The volume per atom of Sc2TaNbO8 (I-4) should come to 10.85 Å³, within 0.02 Å³. The biaxial strain in the (001) plane that achieves this is sought with MACE-MPA-0+D3(BJ) in MACE 0.3.16. At -3, -2, -1 and 0 % a run is possible, and at no other setting.

The first run, at 0 %, gives 11.02 Å³. The value so far is too high. Since stretching a crystal usually gives it more volume, the next setting is -2 %. It gives 10.70 Å³.

Drawing a straight line through the last two results puts the target at about -1.1 %. The run at -1 %, the nearest setting, gives 10.86 Å³. Close enough to 10.85 Å³. The search stops after three runs.